The target is a lattice parameter c of 6.00 Å for In2Cd3SiO8 (Cm), with a tolerance of 0.03 Å. The share of Cd replaced by Mg is varied between runs, each calculated with PBE in VASP. At settings other than 0, 33.3, 66.7 and 100 %, no runs could be done.

The first run, at 100 %, gives 5.87 Å.

At the outermost setting the first result falls short of the target. The remaining candidates all lie on one side of it, so 33.3 % follows, with the result 6.31 Å.

A straight line through the last two runs reaches the target at about 80 %. The nearest available setting is 66.7 %, which gives 6.00 Å.

With this value the tolerance is met, and the search is complete.

Each of the runs discussed above appears in the table below, in order of execution.

| share replaced (%) | c (Å) |
|---|---|
| 100 | 5.87 |
| 33.3 | 6.31 |
| 66.7 | 6.00 |